A crystal with a shear modulus of 20.57 GPa, within a tolerance of 3.00 GPa, is sought among 12 crystals that contain manganese. Calculations are performed one crystal at a time, with MACE-MPA-0 in MACE 0.3.16. Values of volume per atom from earlier calculations are given for all candidates in the following table.

| candidate | structure | volume per atom (Å³) |
|---|---|---|
| Mg3Mn2Ni | P4/mmm | 16.2 |
| MnAsPO6 | P312 | 10.4 |
| LaMn2Ge2C | P4/mmm | 15.2 |
| Mn4Te2SeS | R3m | 28.7 |
| Mn3Al3IrSn | P-6m2 | 14.5 |
| MnFeCo2 | Imm2 | 11.6 |
| V3Mn3Si2 | Pm | 11.9 |
| Mn2NiHg3 | P4/mmm | 17.4 |
| Ba2MnCoO6 | P4/mmm | 13.1 |
| YMn6Si4Ge2 | P6/mmm | 13.8 |
| MnCdTe2 | C2/m | 26.7 |
| VMnN | I-4m2 | 9.9 |

For crystals that contain manganese, earlier results indicate that the shear modulus is mostly lower where the volume per atom is larger. The candidates are chosen on this basis.

Starting with Mn3Al3IrSn, a value of 45.11 GPa was obtained.

As the last result is too high, Mn2NiHg3, with a larger volume per atom (17.4 Å³), was calculated next and gave 20.10 GPa.

The target of 20.57 GPa is thereby met within the tolerance, and this crystal is identified as the one sought.